Here's the question. We have 16 crystals of 5 elements. Which one has a formation energy of -1.77 eV/atom, within 0.10 eV/atom? We calculate the formation energy with SevenNet-0 in SevenNet, one candidate at a time.

Each candidate has a known volume per atom from earlier calculations. They are listed below.

| candidate | structure | volume per atom (Å³) |
|---|---|---|
| BaCaLiMgZn2 | Pm | 26.5 |
| Hf2Ti2NbC4N | Imm2 | 11.3 |
| SrLiLaTi3O9 | P3m1 | 12.1 |
| Mg3ZnCd2Se3S3 | P31m | 25.4 |
| MgCd4HgSe4S2 | Cm | 28.4 |
| LiLaTiNbO6 | F-43m | 12.5 |
| KEuHfNbO6 | P4/nmm | 13.8 |
| Li2CuTeS3I | Cm | 24.3 |
| Mg3ScAl3In2O12 | Cm | 11.4 |
| MgCd3SiSnO8 | R3m | 12.7 |
| AlGaIn2AsP3 | Cm | 24.0 |
| Mn2NiCuBiSb | P-4m2 | 19.0 |
| KSrTiBiO6 | F-43m | 13.7 |
| HfSiGePbO8 | P-1 | 11.1 |
| ZrHf3WMoN6 | R3 | 11.2 |
| Ti2TaPd3Si2Ge | Pm | 15.3 |

Earlier results for crystals of 5 elements show a pattern. Those with a larger volume per atom mostly have a higher formation energy. We use that to pick the next candidate. The first run is HfSiGePbO8, and it gives -2.04 eV/atom. That's below the target. We go for a larger volume per atom: MgCd3SiSnO8, with 12.7 Å³. Result: -1.72 eV/atom. That is within the tolerance of the target. So we have found it, after two runs.